### Choice of biaxial strain in the (0001) plane for a set minimum direct gap of Zn2GeSnO6 (R3)

Which biaxial strain in the (0001) plane gives Zn2GeSnO6 (R3) a minimum direct gap of 1.68 eV? The tolerance is 0.03 eV. Runs with rVV10+U in VASP settle this. The structures used here come from an earlier relaxation with PBE. Each run must use one of the settings -2, -1, 0, +1 and +2 %.

At 0 % the result is 2.00 eV. This is too high. One run does not show which way to go. A second run at +2 % gives 1.66 eV. This value counts as a match for the target of 1.68 eV. The search ends here.